Among 12 crystals of three elements, we search for one with a band gap of 2.3 eV within 0.2 eV. Candidates are computed one by one using HSE06 in VASP 6.6.1.

For each candidate, the volume per atom from earlier calculations is shown below.

| candidate | structure | volume per atom (Å³) |
|---|---|---|
| AlGaO3 | R3c | 9.04 |
| NaLi2Sb | Heusler | 19.63 |
| Ca2HfO4 | I4/mmm | 14.06 |
| SnSiO4 | Pmma | 21.94 |
| Ga2SbAs | P3m1 | 25.86 |
| NaInS2 | I-42d | 26.87 |
| MgBe2N2 | P-3m1 | 7.52 |
| AlInP2 | I-42d | 22.84 |
| BaSrTe2 | R-3m | 40.52 |
| AlCuO2 | P6_3/mmc | 9.97 |
| B4As3N | P-43m | 11.38 |
| AlGa2N3 | P3m1 | 11.04 |

Guided by earlier results for crystals of three elements, in which a larger volume per atom mostly accompanies a smaller band gap, the search picks candidates accordingly.

1. For MgBe2N2, the first candidate, the calculated band gap is 5.4 eV.
2. A larger volume per atom is needed, and AlInP2 (22.84 Å³) is calculated next, returning 2.4 eV.

With this, the crystal sought is found after two runs.